I looked for the pressure at which the density of PtSn2Se2S4 (P3m1) reaches 6.67 g/cm³, within 0.03 g/cm³, by calculating it with PBE+D3(BJ) in VASP. Only 0, 1, 2, 3 and 4 GPa can be used as settings.

Starting at 0 GPa, I obtain 6.10 g/cm³.
The value so far is too low. Since pressure raises the density, I moved to 1 GPa, which gave 6.28 g/cm³.
A straight line through the last two runs reaches the target at about 3.2 GPa. The nearest available setting is 3 GPa, which gives 6.56 g/cm³.
Drawing a straight line through the two most recent results puts the target at roughly 3.8 GPa. The nearest setting I can use is 4 GPa. It gives 6.67 g/cm³.
This falls within the tolerance, which ends the search after four runs.